Here we ask which of 13 crystals of space group P4/mmm comes within 20.00 cm⁻¹ of a maximum zone-centre phonon frequency without LO shift of 418.97 cm⁻¹. Calculations with PBE in CP2K 2026.2 are run for one candidate after another.

Earlier calculations give us a starting point: the volume per atom of each candidate, shown in the table below.

| candidate | volume per atom (Å³) |
|---|---|
| Al2CuRh | 13.53 |
| TaNbCN | 10.91 |
| NbRu | 15.98 |
| Al2Rh | 17.07 |
| ScAlN2 | 10.18 |
| AlGaBi2 | 26.24 |
| Ge2SeS | 21.58 |
| W3MoSe12 | 30.28 |
| Rb5ICl4 | 40.11 |
| CdPtS2 | 18.33 |
| NiRuSi2 | 12.05 |
| CuAu | 15.00 |
| LaPd2Sn | 22.28 |

Earlier results show that, for crystals of space group P4/mmm, the maximum zone-centre phonon frequency without LO shift is mostly lower where the volume per atom is larger. This is the rule we use to pick candidates. We begin with Al2Rh, which gives 354.36 cm⁻¹. That is too low, so next we take a crystal with a smaller volume per atom: Al2CuRh, whose volume per atom is 13.53 Å³. It gives 351.08 cm⁻¹. The result for Al2CuRh moved away from the target, against the rule of thumb, so volume per atom is not all that matters. The search goes on. We are too low, which points to a crystal with a smaller volume per atom. With 10.18 Å³, ScAlN2 fits, and it gives 630.72 cm⁻¹. Joining the last two results with a straight line points to a volume per atom of about 12.72 Å³. Among the remaining crystals, NiRuSi2 is closest with 12.05 Å³. It yields 431.73 cm⁻¹. After four runs, we have our answer: NiRuSi2, with 431.73 cm⁻¹.